Tuning the minimum direct gap of ZnAlNO (Pca2_1) through the thickness of a film with (100) faces

The goal is to find the thickness of a film with (100) faces at which the minimum direct gap of ZnAlNO (Pca2_1) comes to 2.587 eV, give or take 0.020 eV. The tool for this is r2SCAN+D3(BJ)-ATM, run in the unnamed code. Runs were possible at a fixed set of values, namely 5.5, 8.2, 11 and 13.7 Å.

We start at 8.2 Å. The result is 2.342 eV. The value is too low. One run cannot tell us the direction, so we try 13.7 Å next. The result is 2.245 eV. That step moved away from the target. The next run goes to the other side, at 5.5 Å. The result is 2.583 eV. The value falls within the tolerance. With three runs, the search is complete.